Locating the biaxial strain in the (001) plane that gives BPO4 (I-4) a chosen volume per atom

For BPO4 (I-4), the question is which biaxial strain in the (001) plane gives a volume per atom of 10.71 Å³, to within 0.02 Å³. It is answered with r2SCAN calculations in GPAW 26.7.0. The available settings are limited to 0, +0.5, +1 and +1.5 %.

First run: 10.59 Å³ at +0.5 %.
+1 % is chosen next because the value is too low and stretching a crystal usually gives it more volume. It gives 10.66 Å³.
The straight line through the two most recent runs meets the target at about +1.36 %. At +1.5 %, the nearest setting, the result is 10.74 Å³.
No setting meets the target. +1 % and +1.5 % are neighbours, and 10.71 Å³ lies between their results, but neither is within the tolerance. The closest is +1.5 %, at 10.74 Å³. A straight line between the two reaches 10.71 Å³ at about +1.31 %.